**Finding a target minimum direct gap within crystals that contain gallium**

Which of 11 crystals that contain gallium has a minimum direct gap of 0.350 eV, within 0.070 eV? Candidates are calculated one by one with WC in GPAW.

Below, the mean nearest-neighbour distance of each candidate, taken from earlier calculations.

```
candidate,mean nearest-neighbour distance (Å)
Ga4InAs5 (I-4),2.48
GaAs (wurtzite),2.46
Al2GaInN4 (P-42m),1.95
GaPSe2S2 (C2),2.16
Ga2HgS4 (I-4),2.34
GaAlSb2 (R3m),2.65
NaGa2AgTe4 (I-4),2.69
AlGa2P3 (I-4m2),2.37
LuGaO3 (R-3c),2.02
Sc2GaInN4 (P-42m),2.04
Ga2TeS2 (I4_1md),2.36
```

The choice rests on earlier results for crystals that contain gallium. There, the minimum direct gap is mostly smaller where the mean nearest-neighbour distance is larger.

To begin, Al2GaInN4 was calculated. It gives 1.837 eV. Too high. A crystal with a larger mean nearest-neighbour distance comes next: Ga2HgS4, at 2.34 Å. It gives 1.580 eV. Above target, so GaAlSb2 is chosen for its larger mean nearest-neighbour distance of 2.65 Å. It yields 0.315 eV. This is the crystal that was looked for.